Biaxial strain in the plane normal to [001] and the shortest interatomic distance of Ir (fcc)

This section asks one question. What biaxial strain in the plane normal to [001] gives Ir (fcc) a shortest interatomic distance of 2.667 Å, within 0.005 Å? Runs with PBEsol in the unnamed code settle it. We can compute results at -3, -2.5, -2, -1.5, -1, -0.5, 0, +0.5, +1, +1.5, +2, +2.5 and +3 %, and at no other setting.

A first run at 0 % gives 2.709 Å. A value that is too high calls for a change of setting. Since stretching a crystal usually moves its atoms apart, the change went toward -1 %. This gave 2.682 Å. The last two runs define a straight line. It meets the target near -1.56 %. The nearest setting we can use is -1.5 %, which gives 2.668 Å. The result lies within the tolerance. No further runs are needed.